Which of 9 crystals of three elements has an effective electron mass of 0.7 mₑ, within 0.1 mₑ? The effective electron mass is calculated for one candidate at a time, with r2SCAN+D3(BJ) in the unnamed code.

Below, the minimum direct gap of each candidate is given as found in earlier calculations.

```
candidate,structure,minimum direct gap (eV)
HfSiS4,I4_1/amd,2.244
Ta3NbO10,Pm,3.263
Zn3TeS2,I-4m2,1.724
MgH6C2,P2_1/c,4.155
Bi3SbTe6,Cm,0.593
TaCu3Se4,P-43m,2.196
MgGa2Se4,R-3m,0.826
Zn6Se5S,R3,2.089
BeSnP2,I-42d,1.353
```

For crystals of three elements, earlier results suggest that the minimum direct gap and the effective electron mass tend to rise together. Candidates with a larger minimum direct gap are therefore expected to have a larger effective electron mass.

The first candidate is HfSiS4, and its effective electron mass comes out as 0.4 mₑ.

To bring the value up, the search moves to a larger minimum direct gap. With 3.263 eV, Ta3NbO10 is chosen, and it gives 0.7 mₑ.

That matches the target of 0.7 mₑ, so this is the crystal that was sought.